# Pressure and the mean nearest-neighbour distance of ZrHf4N5 (R-3m)

Calculations with rev-vdW-DF2 in CP2K show at which pressure the mean nearest-neighbour distance of ZrHf4N5 (R-3m) comes to 2.2319 Å, within 0.0010 Å. Only the settings 0, 3, 6 and 9 GPa are available for runs.

A first run at 0 GPa gives 2.2437 Å. The value so far is too high. It is known that pressure usually brings the atoms closer together. The next run therefore used 6 GPa and gave 2.2291 Å. The target lies between the results at 0 GPa and 6 GPa. The next run is at 3 GPa, between the two. It gives 2.2363 Å. No setting meets the target of 2.2319 Å. It falls between the results for 3 GPa and 6 GPa, which are neighbours. Both miss the tolerance. 6 GPa comes closest, at 2.2291 Å. Linear interpolation places the target near 4.8 GPa.